The search determines the biaxial strain in the (001) plane at which the band gap of MgO (rock salt) reaches 4.539 eV to within 0.020 eV, using PBEsol calculations in Quantum ESPRESSO 7.5. The crystal structures were relaxed beforehand with PBE. Results are available solely for -2.4, -1.6, -0.8 and 0 %.

The first run, at 0 %, gives 4.429 eV. The next run uses -1.6 % and gives 4.590 eV. It lies on the only remaining side, because the first run, at an extreme setting, was too low. By a straight line through the two latest runs, the target lies at about -1.09 %, so -0.8 % is next, giving 4.509 eV. Between the neighbouring settings -1.6 % and -0.8 %, the result passes 4.539 eV, but neither setting comes within the tolerance. -0.8 % comes closest, with 4.509 eV. A linear estimate puts the target at about -1.10 %.